EAM calculations in LAMMPS are used to find, among 13 crystals that contain nickel, one with a Young's modulus of 124.4 GPa. A result within 4.0 GPa counts as a match. Candidates are calculated one by one. The table lists the mean nearest-neighbour distance of each candidate, taken from earlier calculations.

```
candidate,structure,mean nearest-neighbour distance (Å)
Fe2CoNi3Pd2,Pmm2,2.5288
Co2Ni5Pt,I4/mmm,2.5105
Fe7Co5NiPt,Amm2,2.4477
FeNiPt2,Pmmm,2.6038
Co3Ni3Pt2,P4mm,2.5364
FeCoNi5Pt,P4/mmm,2.4909
Fe2CoNi2,I4mm,2.5006
NiAg,WC type,2.7272
Ni3Pd2,C2/m,2.5537
FeNi2Pt,Pmma,2.4828
AlNi3,Cu3Au type,2.4983
Fe7Ni,C2/m,2.4355
CoNi2Mo,F-43m,2.5341
```

The choice is guided by earlier results for crystals that contain nickel. In these, a larger mean nearest-neighbour distance mostly comes with a lower Young's modulus. The first candidate is NiAg. Its Young's modulus comes out at 99.2 GPa. Below the target. The search turns to Ni3Pd2, whose mean nearest-neighbour distance is 2.5537 Å, a smaller value. Its result is 122.0 GPa. That is close enough to 124.4 GPa. This crystal is the one looked for.